The biaxial strain in the (0001) plane is sought at which CdSnSb2 (R3m) has a Fermi velocity of 5.12 ×10⁵ m/s, with a tolerance of 0.05 ×10⁵ m/s. Calculations with PBEsol in VASP decide the question. Runs can be performed at -4.5, -3, -1.5 and 0 %, and at no other setting.

The search begins at 0 %, where the value obtained is 4.75 ×10⁵ m/s. With −3 %, the next run gives 5.45 ×10⁵ m/s. This setting was chosen because the first run, made at the outermost available setting, gave a value below the target, which leaves settings on one side only. A straight line through the two most recent runs puts the target at roughly −1.6 %. The next run uses −1.5 %, the closest possible setting, and yields 5.10 ×10⁵ m/s. The deviation from 5.12 ×10⁵ m/s is within the tolerance. The search is complete after three runs.